Searching crystals that contain chromium for a wanted mean nearest-neighbour distance

We have 11 crystals that contain chromium to choose from. We want one with a mean nearest-neighbour distance of 1.94 Å, give or take 0.03 Å. Each candidate is calculated in turn with vdW-DF-C09 in SIESTA. We do not need to calculate the mean atomic mass. It is known for all candidates:

| candidate | structure | mean atomic mass (u) |
|---|---|---|
| CrPC | R-3m | 32 |
| CrB | Cmcm | 31 |
| CrBr2 | rutile | 71 |
| Ti4Cr2AlSn | R-3m | 55 |
| CrCl3 | R-3 | 40 |
| CrSb2 | Pnnm | 99 |
| CrCdO2 | P4/mmm | 49 |
| Ti3CrN4 | Pm-3m | 31 |
| VCrS4 | P-6m2 | 39 |
| NbCrO4 | I-4m2 | 35 |
| Cr3Fe3Sn2 | P-6m2 | 70 |

To choose, we use what earlier results show for crystals that contain chromium. Those with a higher mean atomic mass mostly have a larger mean nearest-neighbour distance as well. First candidate: Ti4Cr2AlSn. Its mean nearest-neighbour distance is 2.65 Å. That is too high. So next we pick a crystal with a lower mean atomic mass: CrB, at 31 u. It gives 1.96 Å. So the search ends here, after two runs. This is the crystal we wanted.